# Selection by volume per atom within a set of crystals that contain arsenic

We sought to identify which of 9 crystals that contain arsenic has a volume per atom of 27.086 Å³, to within 0.700 Å³, by calculating the volume per atom of one candidate at a time with PBE in VASP.

For each candidate the mean atomic mass is already available, and the values are listed below.

| candidate | structure | mean atomic mass (u) |
|---|---|---|
| K2SnAs2S6 | P-3 | 49 |
| CoAgAs4 | P2_1/c | 78 |
| CsBa2AsBr2 | P-6m2 | 107 |
| CaGa2As2 | R-3m | 66 |
| GaIn4Bi3As2 | I-4m2 | 131 |
| Nb2GaAsS4 | P-3m1 | 57 |
| CdAs | wurtzite | 94 |
| NaFe4As12 | Im-3 | 67 |
| MgMn6Al2GaAs3 | P-6m2 | 54 |

For crystals that contain arsenic, previous calculations indicate that those with a higher mean atomic mass mostly also have a larger volume per atom, and the next candidate was chosen on this basis. The first candidate, MgMn6Al2GaAs3, gave a volume per atom of 14.440 Å³. Since the value was too low, CdAs was calculated next, its mean atomic mass of 94 u being higher. The result was 27.538 Å³. This crystal thus satisfies the target of 27.086 Å³ and concludes the search.